The target is an electron affinity of 3.930 eV for BiSbI6 (single layer), with a tolerance of 0.005 eV. We vary the biaxial strain in its plane and calculate each setting with WC in Quantum ESPRESSO. The crystal structures had been relaxed with PBEsol before these calculations. The choice is limited to -0.8, 0, +0.8 and +1.6 %. Runs at other settings are not possible.

At 0 %, the first calculation gives 3.897 eV. Since the result is too low and the direction is not yet known, a second run follows at +0.8 %, giving 3.932 eV. Since this is within the tolerance, we stop here. Interpolation between the runs puts exactly 3.930 eV at roughly +0.754 %.